Our aim is to find the pressure at which Li2AsCl (P-6m2) has a mean nearest-neighbour distance of 2.448 Å, within 0.006 Å. To this end we carry out a series of PBEsol calculations in the unnamed code. The only settings at which we can run the calculation are 0, 2, 4, 6 and 8 GPa.

At 8 GPa, the first calculation gives a value of 2.400 Å. So far the result is too low. Physics tells us that pressure usually brings the atoms closer together, and following that hint we move to 4 GPa, where the value comes out at 2.449 Å. Since this is within the tolerance of the target, the search ends at this point.